This search finds the biaxial strain in the (0001) plane for which Cd4Te3Se (P3m1) reaches a density of 5.313 g/cm³, with a tolerance of 0.010 g/cm³. Runs use MACE-MPA-0 in MACE. The available settings are limited to -2, -1, 0, +1 and +2 %. No other values can be run.

The first run, at 0 %, gives 5.375 g/cm³. The value is too high. Since stretching a crystal usually lowers its density, the next run uses +1 %, which gives 5.306 g/cm³. This is close enough to 5.313 g/cm³. The search is complete.